Finding the pressure that gives Ru (hcp) a chosen c-axis phonon-limited resistivity at 300 K

Using the unnamed code with r2SCAN, we search for the pressure at which the c-axis phonon-limited resistivity at 300 K of Ru (hcp) equals 4.43 μΩ cm within 0.05 μΩ cm. Calculations are possible at 0, 4, 8, 12 and 16 GPa, but not at any setting in between.

The first calculation is made at 0 GPa and gives 5.50 μΩ cm. At the extreme setting the value is too high. With no setting further out to try, the search has to continue on the opposite side, and 4 GPa is the next candidate. Its result is 5.20 μΩ cm. From a straight line through the two most recent points, the target lies near 14.3 GPa. At 16 GPa, the nearest available setting, the result is 4.46 μΩ cm. This is within the tolerance, so the search stops here.